## On the pressure required for a given lattice parameter a of BaAlGeH (P3m1)

The aim is to find the pressure at which the lattice parameter a of BaAlGeH (P3m1) equals 4.2852 Å, within a tolerance of 0.0050 Å. The calculations use MS2 in GPAW. The set of settings at which calculations were possible is limited to 0, 2, 4 and 8 GPa.

A first run is made at 0 GPa, giving 4.3498 Å.

The search has so far produced a value that is too high. As pressure usually shortens the lattice parameters, the next run is made at 2 GPa, which returns 4.3144 Å.

On a linear estimate from the last two points, the target should be reached at roughly 3.6 GPa. At 4 GPa, the nearest setting available, the calculation gives 4.2853 Å.

The result is therefore within the tolerance, and the search concludes.